## Searching crystals that contain vanadium for a given volume per atom

Which of these 11 crystals that contain vanadium has a volume per atom of 19.8 Å³, within 0.4 Å³? Each candidate is calculated in turn, with PBE in VASP 6.6.1. The mean atomic mass of each candidate is already known:

| candidate | structure | mean atomic mass (u) |
|---|---|---|
| TiVO4 | Cm | 27.13 |
| Ta2VSi6 | C222 | 64.59 |
| TiV2AlC2 | P6_3/mmc | 33.46 |
| Li7Er2V3 | P2/m | 44.66 |
| TiVSi2 | Pmm2 | 38.74 |
| Nb2VN3 | Cm | 46.46 |
| VSi | Amm2 | 39.51 |
| Hf3V2Sn3 | P6_3/mcm | 124.19 |
| ZrTiVN3 | P3m1 | 38.68 |
| VMo4Si3 | I4/mcm | 64.87 |
| LuV4Fe2Si6 | Immm | 50.69 |

Earlier data on crystals that contain vanadium help here. Those with a higher mean atomic mass tend to have a larger volume per atom. So the mean atomic mass points to the next candidate.

ZrTiVN3 is calculated first. It gives 10.2 Å³. Since the result is too low, the next candidate has a higher mean atomic mass. This is Hf3V2Sn3, with 124.19 u. Its result: 19.7 Å³. This crystal matches the target 19.8 Å³. The search stops after two runs.